At which strain along [11-20] under uniaxial stress would the electronic permittivity of AlCuS2 (P6_3/mmc) come to 7.04, within 0.01? This was determined by PBEsol calculations in VASP 6.6.1. Calculations could be carried out only at -1.2, 0, +1.2 and +2.4 %.

The search began at -1.2 %, which gave 7.14. A value that was too high came from the first run, which had used the setting at the end of the range. The search therefore continued with +1.2 % on the only side left, and this run gave 7.04. The tolerance was met at this point, and the search ended.